Which of the 12 crystals that contain fluorine has a static permittivity of 4.6, within 0.3? We calculate the static permittivity of one candidate after another with PBEsol in the unnamed code.

Each candidate has already had its band gap calculated, and these earlier results are summarised below.

\begin{tabular}{lrr}
\hline
candidate & structure & band gap (eV) \\
\hline
CsZnF3 & cubic perovskite & 3.71 \\
CdF2 & fluorite & 2.94 \\
Ca2CdSe2F2 & P-4m2 & 1.96 \\
ThK2F6 & P-62m & 6.57 \\
Ba4I2BrClF4 & I4mm & 4.26 \\
KMgF3 & cubic perovskite & 7.12 \\
CaSnF6 & Fm-3m & 5.65 \\
MgHfF6 & R-3 & 7.58 \\
SrF2 & P-62m & 6.82 \\
Cs2PtH3F3 & Fmm2 & 2.51 \\
NaBF4 & Cmcm & 7.93 \\
PbBrF & P4/nmm & 2.46 \\
\hline
\end{tabular}

Within crystals that contain fluorine, those with a larger band gap have in earlier results mostly shown a lower static permittivity, so the band gap serves as a guide when choosing among the candidates.

Cs2PtH3F3 is calculated first, and its static permittivity is 6.5.

The value is too high. A larger band gap should help, so we take CsZnF3, whose band gap is 3.71 eV, and obtain 10.4.

This goes against the rule of thumb, since CsZnF3 lands further from the target. Other things than the band gap matter too, and the search carries on. Since the result is above the target, we turn to a crystal with a larger band gap, namely CaSnF6 (5.65 eV). It gives 4.9.

The search is finished after three runs, since CaSnF6 gives 4.9 and so meets the target of 4.6.